### Matching a required surface energy within a set of films that contain vanadium

A surface energy of 1.7 J/m², with a tolerance of 0.1 J/m², is to be found among 8 films that contain vanadium. Each candidate is calculated separately with PBEsol in SIESTA. Earlier calculations provide mean nearest-neighbour distance for all candidates, as summarised below.

```
candidate	crystal structure	film	mean nearest-neighbour distance (Å)
VNiPt(001)	C2/c	10.7 Å	2.52
VBS4(100)	I-4	5.0 Å	2.00
VC(001)	rock salt	12.3 Å	2.01
VGeO4(010)	Cmmm	12.9 Å	1.86
BiVO4(110)	I4_1/amd	5.2 Å	1.81
TiVSi4(010)	Amm2	5.2 Å	2.48
TiVCN(110)	P4/mmm	6.2 Å	2.02
VNi2(001)	Immm	7.4 Å	2.46
```

The choice was guided by a trend seen in earlier results for films that contain vanadium: a larger mean nearest-neighbour distance mostly comes with a higher surface energy.

For BiVO4(110), taken as the first candidate, 0.5 J/m² is obtained. To bring the result up, TiVCN(110) was tried, having a larger mean nearest-neighbour distance of 2.02 Å. It gives 1.7 J/m². With the target of 1.7 J/m² matched within tolerance, the search ends at this crystal after two runs.